Using G0W0@PBE in VASP, I calculate the band gap of 12 crystals of space group R-3m one by one until one comes to 0.61 eV, within 0.10 eV. I took crystal structures that had already been relaxed with PBEsol.

Below is the mean atomic mass of all candidates, known before the search.

```
candidate  mean atomic mass (u)
MgPbN2                       65
SrMgSe2                      67
LaAlH6                       21
NaInS2                       50
RbScS2                       49
Zr3SiO8                      36
LiSbTe2                      96
Pb2SeS                      131
ZrRuN2                       55
Ba2PCl                       85
NaCu3O2                      41
NaIF2                        47
```

In earlier results for crystals of space group R-3m, the mean atomic mass and the band gap mostly move in opposite directions: a higher mean atomic mass usually means a smaller band gap. I let this guide the search.

1. Starting with NaInS2, I find 2.93 eV.
2. The result is above the target. I therefore choose LiSbTe2, with a higher mean atomic mass of 96 u, and get 1.07 eV.
3. I need a lower value, so I go to a crystal with a higher mean atomic mass. For Pb2SeS, with 131 u, I get 0.63 eV.

That fits 0.61 eV within the tolerance, and the search ends after three runs.